The task was to find which of 15 crystals that contain zinc had a band gap of 0.42 eV, within 0.08 eV. The band gap was calculated with rSCAN in VASP for one candidate at a time. The atomic positions and cell shapes came from an earlier relaxation with r2SCAN. The known mean atomic mass of the candidates is listed in the next table.

```
candidate,structure,mean atomic mass (u)
Mg3Zn2CdO6,Pm,34.34
CdZnS2,Pmn2_1,60.48
CaZn3O4,Amm2,37.53
LiZn3,P6_3/mmc,50.77
HfZnCu2S4,I-42m,62.40
Zn6Se5S,Cm,68.27
ZnCdSe2,Pmn2_1,83.93
ZnPbTe2,R-3m,131.94
ZnCd3PbTe4Se,C222,119.92
MgZnCdO3,Cm,41.68
NaZnP,P4/nmm,39.78
ZnPbSeS,P4/mmm,95.90
ZnGeAs2,P-4m2,71.96
Zn2Ge2Sb3P,C2,84.03
Zn3Te2S,P3m1,80.57
```

Earlier results showed a trend for crystals that contain zinc: those with a higher mean atomic mass mostly had a smaller band gap. This guided which candidate was tried. For the first candidate, ZnPbTe2, the band gap was 0.00 eV. Since the result was below the target, I moved to a lower mean atomic mass and took ZnCd3PbTe4Se (119.92 u). This gave 0.49 eV. The result was within the tolerance, so this crystal was the one looked for.